A band gap of 0.8 eV, within 0.1 eV, is wanted from one of 13 crystals that contain selenium. Calculations with HSE06@PBE in GPAW 26.7.0 test the candidates one after another. Before these calculations, each structure was relaxed with r2SCAN. The candidates and their known mean atomic mass are as follows.

```json
[
  {"candidate": "ZnCd3Se4", "structure": "Pm", "mean atomic mass (u)": 89.8},
  {"candidate": "Bi3SbTe3Se3", "structure": "Cm", "mean atomic mass (u)": 136.8},
  {"candidate": "Rb2Pd3Se4", "structure": "Fddd", "mean atomic mass (u)": 89.6},
  {"candidate": "Zn2Cd2TeSe3", "structure": "Cm", "mean atomic mass (u)": 90.0},
  {"candidate": "Ge6Te5Se", "structure": "Cm", "mean atomic mass (u)": 96.1},
  {"candidate": "Cs2Pd3Se4", "structure": "Fmmm", "mean atomic mass (u)": 100.1},
  {"candidate": "Au3AsSe3", "structure": "R3c", "mean atomic mass (u)": 129.0},
  {"candidate": "SrSe2", "structure": "I4/mmm", "mean atomic mass (u)": 81.9},
  {"candidate": "Cd3SeS2", "structure": "R3", "mean atomic mass (u)": 80.1},
  {"candidate": "Pb4TeSe3", "structure": "Pm-3m", "mean atomic mass (u)": 149.2},
  {"candidate": "Mg3ZnCd2Se3S3", "structure": "Cm", "mean atomic mass (u)": 58.0},
  {"candidate": "Li2ZrSeO6", "structure": "R3", "mean atomic mass (u)": 28.0},
  {"candidate": "MgZnCd2Se4", "structure": "Imm2", "mean atomic mass (u)": 78.8}
]
```

A guide for crystals that contain selenium: when the mean atomic mass is higher, the band gap is mostly smaller. Earlier results show this.

Rb2Pd3Se4 is tried first. Its band gap is 1.6 eV. We need to come down, so we choose Cs2Pd3Se4, whose mean atomic mass is higher, at 100.1 u. This gives 1.8 eV. The rule of thumb failed for Cs2Pd3Se4. Its result is further from the target, so mean atomic mass is not the whole story. The search continues. Since the value is too high, the next candidate has a higher mean atomic mass. That is Bi3SbTe3Se3, with 136.8 u. Its result is 0.8 eV. So this crystal is the one. The search took three runs.